A screen of crystals that contain tantalum for a chosen density of states near the Fermi level

The task is to find, among 8 crystals that contain tantalum, a crystal whose density of states near the Fermi level is 1.2 states/eV per atom, within 0.1 states/eV per atom. Each candidate is calculated in turn with optB86b-vdW as implemented in VASP. For all candidates, the mean atomic mass is known in advance, as given in the following table.

| candidate | structure | mean atomic mass (u) |
|---|---|---|
| TaNb | Cmmm | 136.93 |
| TaWTe2Se2 | P-6m2 | 129.66 |
| TiTaNbAl5 | P4/mmm | 57.08 |
| TaNbC2 | P4/mmm | 74.47 |
| TaVC2 | P4/mmm | 63.98 |
| TaAl2Ni | I-4m2 | 73.40 |
| ZrTaW | Imma | 152.00 |
| Ta2Se5 | Cmmm | 108.11 |

In crystals that contain tantalum, as earlier results show, those with a higher mean atomic mass mostly also have a higher density of states near the Fermi level. The search is directed accordingly.

The first candidate is Ta2Se5, with a density of states near the Fermi level of 0.6 states/eV per atom. Because this is too low, the search moves to ZrTaW, a crystal with a higher mean atomic mass of 152.00 u. Its result is 1.1 states/eV per atom. This value agrees with the target of 1.2 states/eV per atom within the tolerance, so this crystal is the one looked for.